The question here is which of 12 crystals that contain aluminium has a Young's modulus of 55.60 GPa, within 9.00 GPa. The Young's modulus is calculated one candidate at a time with PBEsol in VASP.

Earlier calculations provide the formation energy for every candidate, as summarised below.

| candidate | formation energy (eV/atom) |
|---|---|
| Zr2AlSi2 (Immm) | -0.82 |
| AlCuPt2 (P4/mmm) | -0.72 |
| AlIn3P4 (P-4m2) | -0.29 |
| ThAl8Cu4 (I4/mmm) | -0.29 |
| Li2AlGaTe4 (I-4) | -0.62 |
| ZrAl2 (P6/mmm) | -0.45 |
| Al4PN3 (R3m) | -1.03 |
| Zn2AlAgS4 (I-42m) | -0.78 |
| Ti2Al5Co (P4/mmm) | -0.43 |
| TiAl2Ru3 (P-3m1) | -0.72 |
| Al2GaSb2P (Cm) | -0.22 |
| Nb3Al (Fm-3m) | -0.07 |

In earlier results for crystals that contain aluminium, crystals with a higher formation energy were mostly found to have a lower Young's modulus. This is taken into account when selecting the next candidate. The first candidate is TiAl2Ru3, and its Young's modulus comes out as 289.67 GPa. This is too high, so a crystal with a higher formation energy is next: Nb3Al, whose formation energy is -0.07 eV/atom. It gives 21.40 GPa. A straight line through the last two results places the target at a formation energy of about -0.15 eV/atom. The closest remaining candidate is Al2GaSb2P (-0.22 eV/atom), which gives 86.86 GPa. The search was stopped after three runs. Its rule, together with the values obtained, points to a formation energy somewhere between -0.22 eV/atom and -0.07 eV/atom, and no untried candidate lies there. The closest result was the one for Al2GaSb2P, which gave 86.86 GPa.